# The lattice parameter c of SrSc2SnO6 (R32) as a function of pressure

This section locates, by PBE calculations in GPAW 26.7.0, the pressure for which the lattice parameter c of SrSc2SnO6 (R32) equals 13.611 Å within 0.030 Å. Calculations are available only at 0, 4, 8 and 12 GPa.

We begin at 0 GPa, which gives 14.285 Å. The value so far is too high. Since pressure usually shortens the lattice parameters, the next run used 8 GPa, which gave 13.807 Å.

A straight line through the two most recent points meets the target near 11.3 GPa. The run at 12 GPa, the nearest possible setting, yields 13.615 Å. With this, the search for 13.611 Å is complete after three runs.